Adjusting biaxial strain in the (001) plane to set the volume per atom of ZnPt (P4/mmm)

The question was at which biaxial strain in the (001) plane the volume per atom of ZnPt (P4/mmm) reached 13.94 Å³, within 0.02 Å³. It was answered with PBEsol calculations in GPAW. Runs were available for -3.6, -2.4, -1.2 and 0 %, and only for these.

At −3.6 %, the starting point, the result was 13.64 Å³. −2.4 % was run next and gave 13.77 Å³. It lay on the side indicated by physics, since stretching a crystal usually gives it more volume and the value so far had been too low. From the last two runs, a linear estimate placed the target near −0.8 %. Since −1.2 % was the closest available setting, it was used, giving 13.88 Å³. A linear estimate from the last two runs put the target at about −0.5 %. The run was made at 0 %, the closest setting available, and gave 13.97 Å³. Between the neighbouring settings −1.2 % and 0 %, the results bracketed the target of 13.94 Å³, yet neither lay within the tolerance. The nearer of the two was 0 %, at 13.97 Å³. Interpolating in a straight line gave about −0.4 % for the target.